A crystal is sought among 10 crystals of space group Pm that contain selenium whose formation energy lies within 0.020 eV/atom of -0.620 eV/atom. The candidates are calculated in turn with PBE, run in GPAW 26.7.0. The mean atomic mass of each candidate is already known and listed below.

```
candidate     mean atomic mass (u)
ZnCd3Se2S2                   78.08
Bi2Sb2Te3Se3                128.12
Ta3SbSe10                   103.88
Ga2In2SeS3                   68.03
Cd2Hg2TeSeS2                112.09
Mg4Zn4TeSe7                  64.95
Cd5HgTe2SeS3                 99.42
TiSbTe2Se2                   97.13
Nb2Mo2Se3S3                  71.08
Pd2Te2SeS                    96.51
```

Among crystals of space group Pm that contain selenium, earlier results show a common trend: the higher the mean atomic mass, the higher the formation energy, in most cases. This trend directs the search. First, Nb2Mo2Se3S3 is calculated, with a formation energy of -0.798 eV/atom. Since the value falls short of the target, we turn to a crystal with a higher mean atomic mass, Pd2Te2SeS (96.51 u). Its result is -0.276 eV/atom. A linear estimate places the target near a mean atomic mass of 79.75 u. The next candidate is ZnCd3Se2S2 (78.08 u), the closest of those remaining, with a result of -0.644 eV/atom. Taken together, the results so far and the rule that guided the search place the wanted crystal at a mean atomic mass between 78.08 u and 96.51 u. None of the untried candidates falls in that range, so the search ends without a match. The closest result was that of ZnCd3Se2S2, at -0.644 eV/atom.